Calculations with PBE+D3(BJ) in VASP were performed for one candidate at a time, to identify which of 13 sheets that contain selenium has an interlayer binding energy of 0.351 J/m² within 0.010 J/m².

The table below lists the layer spacing of each candidate as known from earlier calculations.

| candidate | form | layer spacing (Å) |
|---|---|---|
| GeSeS | parallel, S over Se | 6.56 |
| ZnSnSe2 | parallel, Se over Zn | 7.87 |
| InSe | turned 180°, Se over In | 8.39 |
| NbSe2 | turned 180°, Se over Nb | 6.34 |
| GaSe | parallel, Se over Se | 8.59 |
| Bi2Se3 | parallel, Se over Se | 10.55 |
| PtSe2 | parallel, Se over a deeper Se | 4.98 |
| ZrTeSe | parallel, Se over Te | 7.02 |
| GaSbSe2S | turned 180°, Se over Sb | 9.19 |
| MoSe2 | parallel, Se over Se | 7.01 |
| BiSbTeSe2 | parallel, Se over Se | 10.73 |
| TaSeS | parallel, Se over a hollow | 6.12 |
| GaInSe2 | parallel, Se over a hollow | 8.18 |

The choice of candidates relied on earlier results for sheets that contain selenium, in which the interlayer binding energy is mostly lower where the layer spacing is larger.

1. The calculation for InSe, taken first, yields 0.288 J/m².
2. The value lies below the target. ZnSnSe2, whose layer spacing is smaller at 7.87 Å, was calculated next and gives 0.313 J/m².
3. A straight line through the last two points reaches the target at a layer spacing of about 7.08 Å. Among the candidates not yet calculated, ZrTeSe (7.02 Å) is closest and yields 0.300 J/m².
4. ZrTeSe moved the result away from the target. The layer spacing thus does not fully govern the outcome, and the search was continued. To raise the result, a candidate with a smaller layer spacing was selected: NbSe2, with 6.34 Å. It gives 0.536 J/m².
5. A straight line through the last two results puts the target at a layer spacing of about 6.87 Å. Of the remaining candidates, MoSe2 (7.01 Å) comes nearest and gives 0.349 J/m².

The result matches the target of 0.351 J/m² within the tolerance, so this is the crystal sought.